This section seeks, among 12 crystals of space group I4_1md, one whose band gap is 2.9 eV within 0.2 eV. Each candidate is calculated in turn with HSE06@PBE in GPAW. Structural relaxation had already been done with PBE, and the calculations use those structures.

Each candidate's mean atomic mass is known in advance, as the following table shows.

```
candidate  mean atomic mass (u)
HfSnO4                     60.2
Ga2TeS2                    66.2
GeSnO4                     42.6
Ba2O3                      64.5
Y2TeS2                     73.9
HfSiO4                     45.1
CaMgF4                     23.4
SiPbO4                     49.9
TaN                        97.5
Ba2S3                      74.2
As2TeS2                    68.3
SnSiO4                     35.1
```

Among crystals of space group I4_1md, a higher mean atomic mass has mostly gone with a smaller band gap in earlier results, and the choice of candidates follows this.

With TaN as the first candidate, the result is 1.0 eV. The result is too low, so the next candidate should have a lower mean atomic mass: Ba2S3, at 74.2 u, which gives 2.6 eV. A straight line through the last two results puts the target at a mean atomic mass of about 69.8 u. Of the candidates left, As2TeS2 comes nearest at 68.3 u, and it gives 0.3 eV. Moving away from the target, the result for As2TeS2 runs against the rule of thumb, and mean atomic mass evidently is not all that counts. The search goes on. With the value too low, HfSiO4 follows, having a lower mean atomic mass of 45.1 u. It gives 5.0 eV. Drawing a straight line through the last two results places the target near a mean atomic mass of 55.5 u. The closest remaining candidate is HfSnO4, with 60.2 u, which yields 3.8 eV. With the value too high, Ga2TeS2 follows, having a higher mean atomic mass of 66.2 u. It gives 2.9 eV. Here the tolerance is met, and this crystal is the one that was looked for.